The volume per atom of Tl2BiSbTe4 (C2/m) depends on the strain along [100] under uniaxial stress. We look for the strain along [100] under uniaxial stress at which it equals 36.210 Å³, within 0.020 Å³. All runs use PBE in SIESTA. The calculations are limited to the settings -0.75, 0, +0.75 and +1.5 %.

Start with a run at +1.5 %. This gives 36.325 Å³.

We have a value that is too high. It is known that stretching a crystal usually gives it more volume. That points the search toward +0.75 %. With +0.75 % we obtain 36.215 Å³.

This lies within the tolerance, so we are done.